## Target lattice parameter c of Hf8C5 (R-3m): scan over share of Hf replaced by Ti

Calculations with r2SCAN in VASP were run for Hf8C5 (R-3m) to find the share of Hf replaced by Ti giving a lattice parameter c of 15.0683 Å, within 0.0500 Å. The available settings were 0, 12.5, 50, 75 and 100 %, and no runs were made at other values.

The search began with a run at 50 % and a result of 15.4018 Å.

This came out too high, but one run alone did not show the direction, so a second run followed at 100 %, giving 14.8632 Å.

A linear estimate from the last two runs put the target at about 81 %, so we ran at 75 %, the closest setting available. It gave 15.0542 Å.

With this result inside the tolerance, the search was complete after three runs.